**Selection by mean nearest-neighbour distance among crystals that contain lutetium**

Among 10 crystals that contain lutetium, one with a mean nearest-neighbour distance of 2.82 Å, within 0.04 Å, is sought. Candidates are calculated one at a time with vdW-DF-cx in SIESTA 5.4.2.

The candidates, with their known mean atomic mass:

| candidate | structure | mean atomic mass (u) |
|---|---|---|
| KLuIrO4 | I4mm | 67 |
| LuScO3 | I4/mcm | 54 |
| LuYO3 | R32 | 62 |
| Lu2AlGaO6 | Cm | 54 |
| Lu4Ag2AuRu | R-3m | 152 |
| LuMg | CsCl type | 100 |
| Lu4Ag2AuIr | R-3m | 163 |
| LuAu | CsCl type | 186 |
| LiLuCu2 | Heusler | 77 |
| LuIn3 | Cu3Au type | 130 |

For crystals that contain lutetium, earlier results link a higher mean atomic mass mostly to a larger mean nearest-neighbour distance. The search uses this to choose candidates.

The first candidate is LuYO3, with a mean nearest-neighbour distance of 2.21 Å. Too low, hence a higher mean atomic mass. LuMg, at 100 u, gives 3.19 Å. A straight line through the last two points calls for a mean atomic mass of about 86 u. LiLuCu2, whose mean atomic mass is 77 u, comes nearest and gives 2.76 Å. Mean atomic mass of the wanted crystal, as inferred from the results and the search rule: between 77 u and 100 u. No untried candidate lies in this range, so the search stops here. The closest value, 2.76 Å, belongs to LiLuCu2.